To find the biaxial strain in the (110) plane at which Si3Ge (P-4m2) has a volume per atom of 21.33 Å³ (within 0.05 Å³), I ran r2SCAN calculations in VASP 6.6.1. Calculations can only be done at 0, +1.2, +2.4 and +3.6 %.

At 0 %, the first calculation gives 20.68 Å³. So far the value is too low. The next setting follows from the fact that stretching a crystal usually gives it more volume, which points to +2.4 %. Its result is 21.32 Å³. This is close enough to 21.33 Å³, and the search ends after two runs.